Among 15 crystals of space group P6/mmm that contain boron, we seek one whose density equals 5.282 g/cm³ within 0.200 g/cm³. The density is computed with PBE in the unnamed code, for a single candidate per run.

For every candidate, the mean atomic mass is known beforehand. It is given in the following table.

| candidate | mean atomic mass (u) |
|---|---|
| Al3BN2 | 19.96 |
| Al3WB2 | 47.73 |
| BP2 | 24.25 |
| Ti2B | 35.51 |
| Hf2B | 122.60 |
| HfSi2B4 | 39.70 |
| Ga2BSb3 | 85.92 |
| B2SbN | 39.35 |
| HfAlB4 | 41.45 |
| B5O | 11.67 |
| MgB2 | 15.31 |
| TaAl5B | 46.67 |
| B3C | 11.11 |
| Zr2B | 64.42 |
| MgB2Te4 | 79.47 |

For crystals of space group P6/mmm that contain boron, earlier results indicate that the density is mostly higher when the mean atomic mass is higher. The next candidate is chosen with this in mind.

The first calculation, for Zr2B, gives 6.270 g/cm³.

The result is above the target. We therefore choose a candidate with a lower mean atomic mass, namely Al3WB2 (47.73 u), and obtain 5.335 g/cm³.

Hence this crystal is the one we set out to find, and the search ends.